Finding a crystal with a chosen formation energy among crystals of three elements

Which of 11 crystals of three elements has a formation energy of −2.01 eV/atom, within 0.10 eV/atom? We calculate the formation energy with LDA in the unnamed code, one candidate at a time. Here is the mean atomic mass of each candidate, known before the search begins.

| candidate | structure | mean atomic mass (u) |
|---|---|---|
| Ti4Ge3C | P-43m | 52.67 |
| FeCu3S4 | P-43m | 46.84 |
| MgCo2O4 | Cmcm | 29.45 |
| In4SbN3 | P-43m | 77.88 |
| Al2NiW | Heusler | 74.12 |
| Al2NiCu | Cmmm | 44.05 |
| Li8SnO6 | P6_3cm | 18.01 |
| ZrHfO4 | I4_1/a | 55.62 |
| Nb3Co7Mo3 | R3m | 75.32 |
| KNa3Ga6 | I4mm | 52.64 |
| Sc3GaO6 | R3 | 30.06 |

For crystals of three elements, earlier results point to a simple trend: the mean atomic mass and the formation energy tend to rise together, so a higher mean atomic mass mostly means a higher formation energy. That trend guides our choice.

The search opens with MgCo2O4, whose calculated formation energy is −1.75 eV/atom. The value lies above the target, so we turn to Li8SnO6, whose mean atomic mass of 18.01 u is lower. It comes out at −2.07 eV/atom. This is the crystal we were looking for.